To identify which of 13 films that contain phosphorus reaches an ionisation energy of 8.103 eV within 0.060 eV, the ionisation energy is calculated candidate by candidate with PW91 as implemented in SIESTA. The calculations were carried out on structures that had already been relaxed with PBE. Earlier calculations provide the band gap for each candidate, as summarized below.

```
candidate,crystal structure,film,band gap (eV)
Al2PN(11-20),P3m1,12.2 Å,0.770
AlP(110),zinc blende,5.8 Å,0.389
BaCuP(11-20),P6_3/mmc,6.3 Å,0.340
Al5Ga5In5As9P6(010),–,"10 Å, P at the surface",0.864
Ga3AsP2(110),–,"12 Å, As at the surface",1.122
GaInP2(11-20),R3m,4.1 Å,1.950
Ga3SbP2(110),–,"12 Å, Sb at the surface",0.302
GaP(110),–,"12 Å, P at the surface",1.204
ZnP2O6(001),C2/c,4.7 Å,2.883
CoP2(010),P2_1/c,5.5 Å,0.370
SrCd2P2(0001),P-3m1,7.3 Å,0.807
InBPN(11-20),P3m1,10.1 Å,0.355
AlGa2SbP2(11-20),P3m1,4.1 Å,1.839
```

Among films that contain phosphorus, a larger band gap has been found in earlier results to go mostly with a higher ionisation energy, and the selection was guided accordingly. For AlGa2SbP2(11-20), the first crystal calculated, the ionisation energy comes out as 5.330 eV. To raise the result, a crystal with a larger band gap is selected: ZnP2O6(001) (2.883 eV). Its calculation yields 8.101 eV. This crystal is therefore the one that was sought, and the search was concluded after two runs.